# Using the strain along [100] under uniaxial stress to reach a given minimum direct gap for Al2GaN3 (I4/mmm)

Using VASP with rev-vdW-DF2, we search for the strain along [100] under uniaxial stress at which the minimum direct gap of Al2GaN3 (I4/mmm) equals 2.9 eV within 0.1 eV. Structural relaxation was done beforehand, with PBEsol. Calculations can only be run at the following settings: 0, +1, +2 and +3 %.

A first run at 0 % yields 3.5 eV. At the extreme setting the value is too high. With no setting further out to try, the search has to continue on the opposite side, and +1 % is the next candidate. Its result is 3.3 eV. A straight line through the last two runs reaches the target at about +3.0 %. The nearest available setting is +3 %, which gives 2.9 eV. This result is close enough to the target, so no further runs are needed.

The table below lists every run described above, in the order in which they were carried out.

| strain (%) | minimum direct gap (eV) |
|---|---|
| 0 | 3.5 |
| 1 | 3.3 |
| 3 | 2.9 |